Finding a crystal with a wanted formation energy among crystals of space group I-42d

This part looks for a crystal among 14 crystals of space group I-42d whose formation energy is -0.995 eV/atom, with a tolerance of 0.090 eV/atom. Candidates are calculated one after the other with MACE-MPA-0+D3(BJ), using MACE. For every candidate, the mean atomic mass is already available, as shown below.

| candidate | mean atomic mass (u) |
|---|---|
| NaAlSe2 | 52.0 |
| ZnSnAs2 | 83.5 |
| SiO2 | 20.0 |
| AlAgSe2 | 73.2 |
| Lu2MgS4 | 71.8 |
| Ga2GeS | 61.0 |
| GeO2 | 34.9 |
| CuInS2 | 60.6 |
| SnO2 | 50.2 |
| SnS2 | 60.9 |
| Mg2GeO4 | 26.5 |
| MgGeP2 | 39.7 |
| ZnSnP2 | 61.5 |
| CO2 | 14.7 |

Earlier results for crystals of space group I-42d show that those with a higher mean atomic mass mostly also have a higher formation energy. This was used to guide the choice of candidates.

The search starts with CO2, which gives -1.114 eV/atom. This is too low, so the next candidate has a higher mean atomic mass: SiO2, with 20.0 u. It gives -2.989 eV/atom. The result for SiO2 does not follow the rule of thumb and lies further from the target. This means that other things besides the mean atomic mass play a part, and the search goes on. Since the result is below the target, a crystal with a higher mean atomic mass is chosen next. This is ZnSnP2, whose mean atomic mass is 61.5 u, and it gives -0.172 eV/atom. A straight line through the two latest results points to a mean atomic mass near 49.4 u. The remaining candidate closest to this is SnO2 (50.2 u). The calculation yields -1.494 eV/atom. The last two results give a straight line. The target lies at a mean atomic mass of about 54.5 u. Of the candidates left, NaAlSe2 is closest (52.0 u). It gives -1.046 eV/atom. Since this lies within the tolerance, this crystal is the one being searched for.